I ask which of 10 crystals of space group Cm has an effective electron mass of 0.094 mₑ, within 0.010 mₑ, and calculate the effective electron mass for one candidate at a time with r2SCAN in VASP 6.6.1. Before these calculations I relaxed the crystal structures with a different method, PBE.

From earlier calculations, the candidates have the minimum direct gaps shown here.

| candidate | minimum direct gap (eV) |
|---|---|
| Lu3GaO6 | 3.5 |
| YGaIn2N4 | 0.9 |
| GaIn3P4 | 0.9 |
| Zn3CdO4 | 0.7 |
| Ga6SbAsP4 | 0.5 |
| GePb4Te2Se3 | 0.7 |
| YScGa2N4 | 1.7 |
| Cd2Pb8Te5S5 | 1.2 |
| Y2SiGeO7 | 5.0 |
| Al6PN5 | 1.1 |

In earlier results for crystals of space group Cm, crystals with a larger minimum direct gap mostly had a larger effective electron mass. I rely on this when picking the next candidate. Y2SiGeO7 comes first and gives 0.481 mₑ. The value exceeds the target. Next comes Zn3CdO4, with a smaller minimum direct gap of 0.7 eV, and it gives 0.136 mₑ. That is too high, so I turn to a crystal with a smaller minimum direct gap: Ga6SbAsP4, whose minimum direct gap is 0.5 eV. It gives 0.091 mₑ. This crystal fits 0.094 mₑ, and it ends the search after three runs.